**Locating a crystal of required formation energy among crystals that contain magnesium**

The task is to find, among 10 crystals that contain magnesium, one with a formation energy of -1.6703 eV/atom ± 0.0600 eV/atom. The candidates are calculated one after another with r2SCAN+rVV10 in VASP 6.6.1.

Earlier calculations have already determined the volume per atom of each candidate. These values are listed here.

```
candidate    structure  volume per atom (Å³)
MgSn5O6           P4mm                  17.3
MgHfSb2           R-3m                  25.2
SrMgO2          P4/mmm                  13.9
Mg2ZnSn3O6          Pm                  15.4
NaMg2As2          R-3m                  23.0
MgSn3O4           P4mm                  17.2
Mg2AsPSe6           R3                  24.3
MgSnO3            P4mm                  13.5
Mg2ZnCdSeS3         Cm                  23.1
MgGe2SnO5         P3m1                  14.7
```

The choice is guided by a trend seen in earlier results for crystals that contain magnesium: where the volume per atom is larger, the formation energy is mostly higher.

The first candidate is SrMgO2. Its formation energy comes out as -2.6655 eV/atom. This is too low, so a crystal with a larger volume per atom is taken next: NaMg2As2, with 23.0 Å³. It gives -0.4664 eV/atom. From a linear estimate, the target corresponds to a volume per atom of roughly 18.0 Å³. We therefore calculate MgSn5O6, whose volume per atom of 17.3 Å³ is nearest to this, and obtain -1.6192 eV/atom. The search ends here after three runs: this crystal meets the target.